### Finding the thickness of a film with (110) faces that gives HfSiO4 (I4_1/amd) the minimum direct gap we want

At which thickness of a film with (110) faces does HfSiO4 (I4_1/amd) reach a minimum direct gap of 5.95 eV, within 0.03 eV? I worked this out with HSE06@PBE calculations in GPAW 26.7.0. The crystal structures were relaxed with PBE before these calculations. The setup allows runs at 4.7, 7, 9.4 and 11.7 Å, but not at any other setting.

The run at 9.4 Å came first, with 6.17 eV. The value was above the target, so I added a run at 4.7 Å to see the direction. That gave 5.68 eV. With the target between the values at 4.7 Å and 9.4 Å, the next setting was 7 Å, which gave 5.96 eV. That was close enough, so the search ended after three runs.